The question was at which pressure the lattice parameter a of FeNiPd2 (P2/m) reaches 4.42 Å, within 0.01 Å. I answered it with PBEsol calculations in GPAW 26.7.0. The setup allows runs at 0, 4, 8 and 12 GPa, but not at any other setting.

First I tried 8 GPa and got 4.45 Å.

With the current value too high, and given that pressure usually shortens the lattice parameters, the sensible next step was 12 GPa. It produced 4.43 Å. Since that falls inside the tolerance, no further runs were needed. In total it took two runs.